**Searching among crystals of space group C2/m that contain bromine for a chosen volume per atom**

Here we search 12 crystals of space group C2/m that contain bromine for a volume per atom of 35.3 Å³, allowing 0.5 Å³. The calculations use rev-vdW-DF2 in VASP and treat one candidate at a time. Below, the candidates are listed with their mean atomic mass, which we know beforehand.

```
candidate   mean atomic mass (u)
SiBr3                         67
KGaBr2Cl2                     57
CdSnI2Br2                    107
AlTlBr4                       92
BiBr                         144
CoBr2                         73
CoNiBr4                       73
CuBr2                         74
ZrHfBr4Cl2                    83
FeNi2Br6                      73
AlInBr4                       77
FeNiBr4                       72
```

For crystals of space group C2/m that contain bromine, earlier results suggest a simple trend: the mean atomic mass and the volume per atom tend to rise together, so a higher mean atomic mass mostly means a larger volume per atom. We let this trend guide the search.

1. Our starting candidate is SiBr3. Its volume per atom turns out to be 33.1 Å³.
2. We are below the target, and a crystal with a higher mean atomic mass comes next: AlInBr4, at 77 u. Its result is 29.6 Å³.
3. With AlInBr4, the value moved away from the target rather than towards it. The mean atomic mass alone does not settle the question, so the search continues. Since the value is too low, the next candidate should have a higher mean atomic mass. We take CdSnI2Br2, with 107 u, which gives 35.4 Å³.

The result lies within the tolerance, which makes this the crystal sought. No further candidates need to be checked.